The aim is to find the shear strain between [0001] and [11-20] at which the Fermi velocity of HfWN2 (P-6m2) reaches 2.873 ×10⁵ m/s, to within 0.005 ×10⁵ m/s. This is answered with LDA calculations in SIESTA. The set of permitted settings is limited to 0, +2.25, +4.5 and +6.75 %, and any run must use one of these.

Starting at 0 % yields 2.893 ×10⁵ m/s. The first run was made at one end of the range of settings, and its value came out too high. Only settings on one side of it therefore remain, so +2.25 % was run next, giving 2.876 ×10⁵ m/s. This is within tolerance of the target, so the search ends here.